Which of the crystals that contain chromium has the formation energy we are after?

Here the goal is a formation energy of −0.90 eV/atom, to within 0.04 eV/atom, and the candidates are 8 crystals that contain chromium. Using PBEsol in VASP, we calculate them one at a time. From previous calculations, the candidates have these values of mean nearest-neighbour distance:

| candidate | mean nearest-neighbour distance (Å) |
|---|---|
| CrSeO4 (C2/c) | 1.7308 |
| MnCrCoRh (P4/mmm) | 2.5079 |
| Cr2Pd3Pt3 (Fmmm) | 2.7173 |
| Cr6AlGa (Pm-3) | 2.3347 |
| Cr7WN8 (P3m1) | 1.9888 |
| CrMoC2 (Pmm2) | 2.0804 |
| CrInFeCu (P4mm) | 2.5582 |
| Sr3Cr2Br2O5 (I4/mmm) | 2.2857 |

For crystals that contain chromium, earlier results show that mean nearest-neighbour distance and formation energy tend to rise together: a larger mean nearest-neighbour distance mostly means a higher formation energy. We use this to pick the next candidate. First up is Cr6AlGa, and its formation energy is −0.08 eV/atom. The result is above the target, so we turn to a crystal with a smaller mean nearest-neighbour distance, namely Cr7WN8 (1.9888 Å), which gives −0.69 eV/atom. The value lies above the target. A crystal with a smaller mean nearest-neighbour distance should help, so CrSeO4 (1.7308 Å) is next, giving −0.91 eV/atom. That matches the target of −0.90 eV/atom, so this crystal is the one the search was after.